The question is at which biaxial strain in the (001) plane the minimum direct gap of Si2GeN4 (Pm) reaches 3.33 eV, within 0.02 eV. We answer it with PBE calculations in VASP 6.6.1. Keep in mind that the calculations are available at 0, +1, +2 and +3 % and at no other settings.

We start at 0 %. This gives 3.56 eV. Starting from an extreme setting, the first result was too high. Settings on that side are exhausted by definition, so we move inward to +1 %. The result there is 3.45 eV. Fitting a straight line to the last two runs gives about +2.1 %. The nearest available setting, +2 %, yields 3.33 eV. This is acceptably close to the target of 3.33 eV, so the search is complete.